My question here is which of 16 crystals of space group P-43m reaches a maximum atomic spin moment of 6.75 μB, with a tolerance of 0.20 μB. I answered it by calculating candidates one after another with PBEsol in VASP 6.6.1.

The following table summarises the mean nearest-neighbour distance of each candidate, taken from calculations carried out earlier.

```
candidate	mean nearest-neighbour distance (Å)
MnAgPtPb	2.78
KVCu3S4	2.31
Ti4HF7	2.17
MnCoS	2.30
GdY3Ni4Sb4	2.72
Mg4ReN4	2.06
Eu4Cl5F3	2.78
Pr3BePTe4	2.70
Co4N	1.74
Mn3BeSe4	2.36
Pr3BePSe4	2.51
Li3CrS4	2.23
Pr3BePS4	2.41
MnPtSb	2.64
TiInF4	1.97
MnBe3Se4	2.28
```

To choose among the candidates, I rely on a trend seen in earlier results for crystals of space group P-43m: where the mean nearest-neighbour distance is larger, the maximum atomic spin moment is mostly larger as well. I began with KVCu3S4, for which the maximum atomic spin moment comes out as 0.91 μB. This is too low, so I turned to a crystal with a larger mean nearest-neighbour distance: Eu4Cl5F3, whose mean nearest-neighbour distance is 2.78 Å. It gives 6.68 μB. With this, I have found the crystal sought. The search took two runs.